The minimum direct gap of Hf2GeO6 (C2) should reach 4.42 eV within 0.01 eV. The biaxial strain in the (100) plane is varied to find the point. Method: PBE, program: VASP. The choice is limited to 0, +1.2, +2.4 and +3.6 %. Runs at other settings are not possible.

The first run is at 0 %. It gives 4.47 eV.

An extreme setting was used for the first run. The value it gave was too high. The search can only move one way from there. +2.4 % came next. It gave 4.42 eV.

This is close enough. The search is complete after two runs.